The aim is a lattice parameter c of 5.69 Å for CaGa4 (C2/m), within 0.03 Å. The share of Ga replaced by Si required is searched for with PBE in CP2K 2026.2. Calculations are available for 0, 25, 50 and 75 % only.

A first run at 50 % gives 5.82 Å. The value is too high. Since one run does not show which way to go, a second run is made at 0 %, giving 6.27 Å. From the last two runs, a straight line suggests about 64 %. The closest setting available is 75 %, which yields 5.70 Å. At 75 %, a value of 5.70 Å is found, which meets the target. The search required three runs.